Screening of crystals that contain tungsten for a chosen formation energy

The question is which of 15 crystals that contain tungsten has a formation energy of -0.2798 eV/atom, within 0.0300 eV/atom. The formation energy is calculated with PET-OMat-S in UPET, one candidate at a time. The mean nearest-neighbour distance of each candidate is known from earlier calculations. The values are listed below.

```
candidate         mean nearest-neighbour distance (Å)
NbW4 (C2/m)                                      2.75
TaWMo (I4mm)                                     2.76
Ta5NbW6 (Cm)                                     2.76
ZrNbW2N4 (Pmm2)                                  2.18
Ti3VW2N6 (Amm2)                                  2.12
TaWSi2Ge2 (Amm2)                                 2.69
Co4CuIrWMo (Pm)                                  2.53
HfNbWC3 (P3m1)                                   2.23
TaW (CsCl type)                                  2.81
W4Mo3N7 (P3m1)                                   2.18
TiIrWMo (F-43m)                                  2.72
NbAlWC (P-3m1)                                   2.32
CoW2Si (F-43m)                                   2.63
CrWN2 (P-6m2)                                    2.14
W3Si4Ge2 (Fmm2)                                  2.62
```

The choice of candidates relies on earlier results for crystals that contain tungsten. There, the formation energy mostly rises with the mean nearest-neighbour distance. Those with a larger mean nearest-neighbour distance mostly have a higher formation energy.

The first calculation is for W3Si4Ge2. The result is -0.1680 eV/atom.

The value lies above the target. So the next candidate should have a smaller mean nearest-neighbour distance. Co4CuIrWMo is chosen, at 2.53 Å. Its result is -0.0208 eV/atom.

Co4CuIrWMo did not bring the result closer. The mean nearest-neighbour distance is only a rough guide. Since the value is too high, NbAlWC follows. Its mean nearest-neighbour distance of 2.32 Å is smaller. The calculation gives -0.2750 eV/atom.

Its value meets the target of -0.2798 eV/atom within the tolerance. The search stops with this crystal.